## Which strain along [1-100] under uniaxial stress gives TiHgO3 (R-3c) the wanted effective hole mass

For TiHgO3 (R-3c), the strain along [1-100] under uniaxial stress is varied until the effective hole mass comes within 0.01 mₑ of 3.67 mₑ. All runs use PBEsol in VASP. Calculations can be run at -2, -1, 0 and +1 % and at no other settings.

Starting at 0 % gives a value of 3.52 mₑ. The value lies below the target. A second point is needed. At −1 %, the result is 3.46 mₑ. The last change took the value further from the target. The next setting is +1 %, in the other direction. It gives 3.67 mₑ. The search ends here, after three runs. The result is within the tolerance.